**Among crystals of space group C222_1, a crystal with the right density**

The task is to pick out, among 10 crystals of space group C222_1, one with a density of 3.39 g/cm³, within 0.10 g/cm³. Each candidate is calculated in turn with PBE in GPAW. The mean atomic mass of all candidates is already available and is shown below.

| candidate | mean atomic mass (u) |
|---|---|
| Si3GeC2 | 30 |
| GaIn2Sb3 | 111 |
| SnSiO4 | 35 |
| SiO2 | 20 |
| Ga2InAs3 | 80 |
| GeSn3C2 | 75 |
| In3AsP2 | 80 |
| SnPb3C2 | 127 |
| SiGeO4 | 27 |
| Al3As2P | 44 |

Among crystals of space group C222_1, the mean atomic mass and the density tend to rise together in earlier results, so a higher mean atomic mass points to a higher density. This helps decide where to look.

1. The search starts with GeSn3C2, which gives 6.23 g/cm³.
2. Since the value is above the target, the search moves to a crystal with a lower mean atomic mass, namely SiO2 (20 u), which gives 2.12 g/cm³.
3. On a linear estimate from the last two results, the target lies at a mean atomic mass near 37 u. SnSiO4, with 35 u, is the closest of the remaining crystals and gives 3.35 g/cm³.

This result is close enough to the target of 3.39 g/cm³, which makes this crystal the one sought.